# A target volume per atom among crystals that contain tin

Calculations with r2SCAN in the unnamed plane-wave code are used to find which of 12 crystals that contain tin has a volume per atom of 26.632 Å³. Candidates are taken one by one, and a deviation of up to 0.600 Å³ is accepted. For each candidate, the mean atomic mass is already available:

```
candidate     structure  mean atomic mass (u)
ZnSnO3             P2/c                    46
CdCu2SnTe2S2       Fmm2                    85
Si4Ge3Sn           P3m1                    56
Ni4Si3Sn             R3                    55
Sn3Se2S            C2/m                    91
SnSb          rock salt                   120
Ge3Sn              P2/m                    84
LiAg2Sn         Heusler                    85
Ge2SnN4           I-42d                    46
Fe7Sn4            P-6m2                    79
Ni5Cu4Pd3Sn4       Pmmm                    84
MgGeSn2O6            R3                    43
```

In crystals that contain tin, as earlier results show, the volume per atom mostly rises with the mean atomic mass: a higher mean atomic mass goes with a larger volume per atom. This guides the search.

SnSb is calculated first. The result is 28.892 Å³. That is too high, so the next candidate has a lower mean atomic mass: Sn3Se2S, with 91 u. It gives 26.340 Å³. The target of 26.632 Å³ is met by Sn3Se2S, at 26.340 Å³. That took two runs.